Among 14 crystals of space group I4/mmm, one with a shear modulus of 46.9 GPa (tolerance 1.0 GPa) is sought. Each candidate is calculated in turn at the SevenNet-0 level in SevenNet 0.13.0.

Values of mean nearest-neighbour distance for each candidate, from earlier calculations, are listed below.

| candidate | mean nearest-neighbour distance (Å) |
|---|---|
| Hf2TaC3 | 2.272 |
| TaW2Mo2 | 2.724 |
| MgPd2Pt5 | 2.785 |
| Na5Br4F | 2.713 |
| Ba3V2O7 | 2.167 |
| Mg2Ag | 2.877 |
| Sc2TeO2 | 2.353 |
| ThOs2Ge2 | 2.643 |
| MnNi2Pd | 2.609 |
| Cd4Ag5 | 2.932 |
| Cu4Ag5 | 2.644 |
| Co2Au | 2.513 |
| SrCaBi | 3.279 |
| NaYBi | 3.230 |

For crystals of space group I4/mmm, earlier results indicate that a larger mean nearest-neighbour distance mostly goes with a lower shear modulus. The next candidate is chosen on this basis.

The first candidate is MnNi2Pd. Its shear modulus comes out as 33.2 GPa. Too low. Moving to a smaller mean nearest-neighbour distance, the next run is Co2Au (mean nearest-neighbour distance 2.513 Å), with a result of 45.5 GPa. The result falls short of the target. The next candidate has a smaller mean nearest-neighbour distance: Sc2TeO2 (2.353 Å), which gives 30.5 GPa. The result for Sc2TeO2 does not follow the trend in mean nearest-neighbour distance. The search is continued with this in mind. Since the value is below the target, Ba3V2O7 is chosen next for its smaller mean nearest-neighbour distance of 2.167 Å. It yields 46.5 GPa. This is the required crystal. The search is complete after four runs.